Share of Ti replaced by Hf and the formation energy of Ba2SrTi3O9 (Cmmm)

The task for Ba2SrTi3O9 (Cmmm) is to find the share of Ti replaced by Hf that brings its formation energy to −3.27 eV/atom, within 0.02 eV/atom, using PBE calculations in GPAW. We can run at 0, 33.3, 66.7 and 100 %, with nothing in between.

First run at 100 %: −3.30 eV/atom.

With the starting run at the edge of the range and its value too low, all remaining candidates lie on one side. Result for 33.3 %: −3.14 eV/atom.

Results at 33.3 % and 100 % fall on either side of the target, so the search moves to 66.7 %, between them, and gets −3.22 eV/atom.

No setting meets the tolerance. 66.7 % and 100 % are neighbours and bracket −3.27 eV/atom, yet both miss. The nearer one is 100 %, with −3.30 eV/atom. Linear interpolation puts the target at roughly 88 %.